Which of 11 films that contain tungsten had a surface energy of 1.581 J/m², within 0.100 J/m²? To find out, we calculated the surface energy of one candidate at a time, using LDA in SIESTA.

The following table shows the mean nearest-neighbour distance for each candidate, taken from earlier calculations.

```
candidate     crystal structure    film  mean nearest-neighbour distance (Å)
TiWO4(001)              P-42_1m  11.6 Å                                 1.91
HfWO4(100)               P4/nmm   3.5 Å                                 1.97
Nb2WMo2(100)               C2/m  13.0 Å                                 2.65
WMo2(001)                  Fmmm   6.7 Å                                 2.65
WO2(100)                 rutile  12.3 Å                                 1.93
WP(100)                    Pnma  14.2 Å                                 2.44
SrW2O6(010)                C2/m   4.4 Å                                 1.88
WN(10-10)              wurtzite   5.1 Å                                 1.91
SrWO4(001)               I4_1/a   5.9 Å                                 1.90
W2Mo(001)                  Fmmm   6.7 Å                                 2.65
TaW2(001)                  Fmmm  13.5 Å                                 2.69
```

Among films that contain tungsten, a larger mean nearest-neighbour distance had mostly gone together with a higher surface energy in earlier results. This pattern helped us decide which candidate to try.

We began with Nb2WMo2(100) and obtained a surface energy of 3.211 J/m².

This was too high, so next we chose a crystal with a smaller mean nearest-neighbour distance: HfWO4(100), whose mean nearest-neighbour distance is 1.97 Å. It gave 1.370 J/m².

The last value was too low, so we looked for a larger mean nearest-neighbour distance. With 2.44 Å, WP(100) fit, and it gave 2.782 J/m².

At this point the search stopped without a match. Based on the results so far and the rule that guided the search, the crystal we wanted should have had a mean nearest-neighbour distance between 1.97 Å and 2.44 Å, but none of the untried candidates fell in that range. The closest result came from HfWO4(100), with 1.370 J/m².